# Finding the biaxial strain in the (100) plane that gives BiSbTe2Se (C2/m) a chosen in-plane stress

We want the in-plane stress of BiSbTe2Se (C2/m) at 1.58 GPa, within 0.20 GPa. Calculations with PET-MAD-S 1.6+D3(BJ) in UPET tell us which biaxial strain in the (100) plane achieves this. We treat the settings as a discrete list: -3, -1.5, +1.5 and +3 %. A run at any value outside this list is not possible.

A first calculation at -3 % gives -1.91 GPa. The last value is too low, and more stretching needs more tensile stress. So we step to -1.5 %, where the calculation returns -0.92 GPa. The last step goes the right way but not far enough, so we move on to +1.5 %. It gives 0.86 GPa. A linear estimate from the last two runs points to about +2.7 %. We run at +3 %, the closest setting we have, and get 1.51 GPa. The result matches 1.58 GPa within the tolerance, which ends the search.